The task: find which of 11 crystals of space group Fm-3m reaches a maximum atomic spin moment of 2.676 μB, within 0.080 μB, calculating one candidate at a time with HSE06 in the unnamed code. The volume per atom of the candidates, taken from earlier calculations, is listed below.

```
candidate	volume per atom (Å³)
HfVF6	17.0
KBaTi2O6	12.3
Fe7Co	12.6
Ca2AlRuO6	10.8
Ba2TaFeO6	13.3
Fe7Cu	12.7
Ca2ScRuO6	12.2
MgMnF6	13.5
Ba2AlRuO6	12.2
MnZnF6	13.9
Sr2TiRuO6	11.9
```

For crystals of space group Fm-3m, earlier results link a larger volume per atom to a larger maximum atomic spin moment in most cases, which guides the choice of candidate. First comes Ca2ScRuO6, which gives 1.822 μB. The value is too low, so MgMnF6 is tried next for its larger volume per atom of 13.5 Å³. It gives 2.622 μB. This is the crystal that was looked for, and the search ends.